# Searching among crystals of space group P-4m2 for a given mean nearest-neighbour distance

In this exercise we look among 9 crystals of space group P-4m2 for one with a mean nearest-neighbour distance of 2.188 Å, within 0.020 Å. The mean nearest-neighbour distance is calculated for one candidate at a time with PET-OMat-S in UPET 0.3.1. The mean atomic mass of every candidate is known in advance and is given in the following table.

\begin{tabular}{lr}
\hline
candidate & mean atomic mass (u) \\
\hline
HfSnO4 & 60.2 \\
WSiC2 & 59.0 \\
B2SbP & 43.6 \\
Ba3Hf3Al2C2 & 102.5 \\
InB3P4 & 33.9 \\
La2O3 & 65.2 \\
HfSnSe4 & 102.2 \\
HfSnS4 & 70.9 \\
Li2CrCoP2 & 31.1 \\
\hline
\end{tabular}

Earlier results for crystals of space group P-4m2 show that those with a higher mean atomic mass mostly have a larger mean nearest-neighbour distance, and we use this to guide the choice of candidates. We begin the search with Ba3Hf3Al2C2, obtaining a mean nearest-neighbour distance of 2.627 Å. Since we are above the target, the next candidate should have a lower mean atomic mass. We choose HfSnO4, whose mean atomic mass is 60.2 u, and get 2.049 Å. A straight line through the last two results puts the target at a mean atomic mass of about 70.4 u. Nearest remaining: HfSnS4 (70.9 u), which gives 2.512 Å. From the last two results, a linear estimate gives a mean atomic mass of roughly 63.4 u. Among the candidates left, La2O3 is nearest with 65.2 u. The result is 2.421 Å. The results collected so far, read together with the rule behind the search, place the mean atomic mass of the wanted crystal between 60.2 u and 65.2 u. Since no candidate that remains untried has a mean atomic mass in that interval, the search stops here. The nearest value came from HfSnO4, which gave 2.049 Å.